## Search among crystals that contain tin for a prescribed maximum zone-centre phonon frequency without LO shift

The search concerns which of 10 crystals that contain tin has a maximum zone-centre phonon frequency without LO shift of 716.7 cm⁻¹ to within 20.0 cm⁻¹. Candidates are evaluated one by one using PBEsol in VASP.

Below, the candidates are given with the bulk modulus known from earlier calculations.

| candidate | structure | bulk modulus (GPa) |
|---|---|---|
| Zn3SnSe2S2 | Cmm2 | 49 |
| CuPdSnSb | P3m1 | 105 |
| Ca3SnSe | Pm-3m | 38 |
| Si5Sn | Imm2 | 82 |
| Sr2HfSnO6 | C2/m | 163 |
| Si2SnC3 | I-4m2 | 189 |
| SrSn3 | Cu3Au type | 48 |
| GeSnS4 | I-4 | 17 |
| MgSnN2 | I-42d | 129 |
| RbLaSn2O6 | P4/mmm | 155 |

Candidates are selected on the basis that, for crystals that contain tin, earlier results mostly link a higher bulk modulus with a higher maximum zone-centre phonon frequency without LO shift.

1. Calculation of the first candidate, Sr2HfSnO6, gives 785.5 cm⁻¹.
2. A lower bulk modulus is sought next because the value is too high, and RbLaSn2O6, with a bulk modulus of 155 GPa, gives 710.5 cm⁻¹.

This crystal is therefore the one sought, and the search was ended after two runs.